At which biaxial strain in the (001) plane does the band gap of WMo3Te2Se3S3 (Pm) equal 0.17 eV, within 0.03 eV? Calculations with LAK in VASP 6.6.1 settle it. Relaxation of the structures was done first, with PBE+D3(BJ). The search is limited to 0, +1.5, +3 and +4.5 %. Runs cannot be made at any other setting.

The search starts at 0 %. The result is 0.60 eV. Run one sat at the edge of the available settings. It came out too high. The remaining candidates all lie on one side. Next is +1.5 %. Its value is 0.43 eV. The change helped but was not enough. A run further on, at +4.5 %, gives 0.00 eV. A linear estimate from the last two runs points to about +3.3 %. The closest setting that can be used is +3 %. The result there is 0.17 eV. This lies within the tolerance. The search took four runs.